We seek the share of S replaced by Te that brings the Young's modulus of Cd6SeS5 (Cm) to 96.2 GPa. The tolerance is 2.0 GPa. Calculations use Stillinger-Weber in LAMMPS 22 Jul 2025. Calculations are available only at 0, 20, 60, 80 and 100 %.

Run one uses 100 % and gives 55.0 GPa. The search began at an end of the available settings. That result falls short of the target. The next candidate is 60 %, on the only side left. It yields 66.4 GPa. This moves toward the target but falls short. At 20 %, further on, the result is 85.4 GPa.

The change was in the right direction but too small. We go further, to 0 %, and obtain 97.5 GPa. The result lies within the tolerance. The search ends after four runs. An interpolation between the runs places exactly 96.2 GPa at about 2.1 %.

Below, the runs appear in the order in which they were carried out.

```
share replaced (%)  Young's modulus (GPa)
100                                  55.0
60                                   66.4
20                                   85.4
0                                    97.5
```